## Search among films with (100) faces for a given electron affinity

Goal: find one of 9 films with (100) faces with an electron affinity of 4.211 eV, within 0.050 eV. Candidates are calculated one by one with rev-vdW-DF2 in CP2K 2026.2. The crystal structures were relaxed with PBE before these calculations. Earlier calculations provide the band gap for all candidates, as listed here.

<table>
<tr><th>candidate</th><th>crystal structure</th><th>film</th><th>band gap (eV)</th></tr>
<tr><td>Al2In3Sb3As2(100)</td><td>Imm2</td><td>8.9 Å</td><td>0.738</td></tr>
<tr><td>TlBiSeS(100)</td><td>C2/m</td><td>15.1 Å</td><td>0.797</td></tr>
<tr><td>YSc4N5(100)</td><td>C2/m</td><td>9.4 Å</td><td>0.596</td></tr>
<tr><td>Si2Ge3Sn(100)</td><td>Pmn2_1</td><td>4.1 Å, H-capped</td><td>1.948</td></tr>
<tr><td>BaClF(100)</td><td>P4/nmm</td><td>6.6 Å</td><td>4.507</td></tr>
<tr><td>Si2Ge2SnC(100)</td><td>Imm2</td><td>3.8 Å</td><td>0.854</td></tr>
<tr><td>Sr2ZrSnO6(100)</td><td>P4/mbm</td><td>5.8 Å</td><td>2.604</td></tr>
<tr><td>Al2InP3(100)</td><td>Cmc2_1</td><td>17.9 Å</td><td>1.700</td></tr>
<tr><td>Al2O3(100)</td><td>C2/m</td><td>17.4 Å</td><td>4.300</td></tr>
</table>

Earlier results for films with (100) faces show that those with a larger band gap mostly have a smaller electron affinity. This guides the choice.

The search begins with Al2InP3(100), which gives 4.011 eV. This falls short. The next candidate, Si2Ge2SnC(100), has a smaller band gap of 0.854 eV. Its result is 4.224 eV. The search is complete. This is the crystal it was looking for.